## Selecting a crystal with a prescribed band gap from crystals that contain tantalum

Which of 14 crystals that contain tantalum has a band gap of 2.824 eV, within 0.200 eV? The band gap is calculated with HSE06 in VASP for one candidate at a time. Structural relaxation preceded these calculations and was performed with PBEsol. The mean atomic mass of each candidate is already known and is listed below.

```
candidate       structure  mean atomic mass (u)
TaNbO5                 Cm                  50.6
TaVO5                I4mm                  44.6
TaW2N3                R32                  98.4
Li3TaTe2Se2            Cc                  76.9
TaBiTe4              R-3m                 150.1
KLiTa2O6               R3                  50.4
LiTaO3               Cmcm                  47.2
TaTe4              P4/mcc                 138.3
TaNb3Ru4Sb4         P-43m                 112.6
TaCu3As2I2           Imm2                  96.9
TaRuSb       half-Heusler                 134.6
TaPO5                C2/m                  41.7
Li2TaNbO6             R-3                  38.4
Sr2TaGaO6           Fm-3m                  52.2
```

Within crystals that contain tantalum, earlier results link a higher mean atomic mass to a smaller value of band gap in most cases. The candidates are chosen accordingly.

1. The calculation for TaRuSb, taken first, yields 1.317 eV.
2. This result is too low, so the next candidate has a lower mean atomic mass: TaNb3Ru4Sb4, with 112.6 u. It gives 1.020 eV.
3. The result for TaNb3Ru4Sb4 moved away from the target, against the rule of thumb, so the mean atomic mass does not account for everything. The search continues. To raise the value, the next candidate is Li3TaTe2Se2, with a lower mean atomic mass of 76.9 u. Its result is 2.779 eV.

Li3TaTe2Se2 meets the target with 2.779 eV, after three runs.